The task is to find a pressure for GeTe (R3m). At that pressure, the band gap should be 0.248 eV, within 0.010 eV. Calculations with SCAN in VASP answer this. The settings at which a calculation may be performed are restricted to 0, 0.5, 1 and 2 GPa.

A first calculation at 0 GPa gives 0.446 eV.

The first run used a setting at one end of the range. Its result was too high. Only settings on one side remain. The next run uses 1 GPa. It gives 0.348 eV.

A straight line through the last two runs reaches the target at about 2.02 GPa. The nearest available setting is 2 GPa. It gives 0.244 eV.

The target is met within the tolerance. That ends the search after three runs.